Calculations with PBE+D3(BJ) in GPAW 26.7.0 were used to find the biaxial strain in the (0001) plane at which the volume per atom of Hf2TeSe2S (P3m1) is 23.638 Å³, within 0.090 Å³. There are no runs outside -2.4, -1.2, 0, +1.2 and +2.4 %, so intermediate settings cannot be checked.

First run, at 0 %: 24.527 Å³.

Current result: too high. Stretching a crystal usually gives it more volume, so the correction points one way, and -2.4 % is the next run. It gives 23.584 Å³.

That meets the target: -2.4 % gives 23.584 Å³, after two runs.

If exactly 23.638 Å³ is wanted, interpolating the runs gives roughly -2.26 %.